Finding the biaxial strain in the (001) plane that gives Nd2V2O7 (Fd-3m) a target mean nearest-neighbour distance

The target is a mean nearest-neighbour distance of 2.003 Å for Nd2V2O7 (Fd-3m), within 0.002 Å. We calculate with PBEsol in VASP to locate the biaxial strain in the (001) plane that gives it. Runs are available at -3, -1.5, 0, +1.5 and +3 % and at no other setting.

We start at -1.5 % and obtain 1.987 Å. With the value too low, the study turns to the side that the physics favours, because stretching a crystal usually moves its atoms apart. It runs 0 % and obtains 2.003 Å. The run at 0 % gives 2.003 Å, which meets the target of 2.003 Å. The search takes two runs.